We want to find the share of Mg replaced by Ag at which LaMg3 (Fm-3m) has a mean nearest-neighbour distance of 3.0671 Å, give or take 0.0080 Å. To find it, we run PET-OMAD-S calculations in UPET. The available settings are limited to 0, 33.3, 66.7 and 100 %.

The first run, at 66.7 %, gives 3.1175 Å. Too high so far. To see which way the value moves, we make a second run at 33.3 %, which gives 3.1311 Å. That moved away from the target. The next run is on the other side, at 100 %, and gives 3.0683 Å. The result falls within the tolerance, so the search is finished after three runs.

For reference, here are all of these runs again, in the order they were carried out.

| share replaced (%) | mean nearest-neighbour distance (Å) |
|---|---|
| 66.7 | 3.1175 |
| 33.3 | 3.1311 |
| 100 | 3.0683 |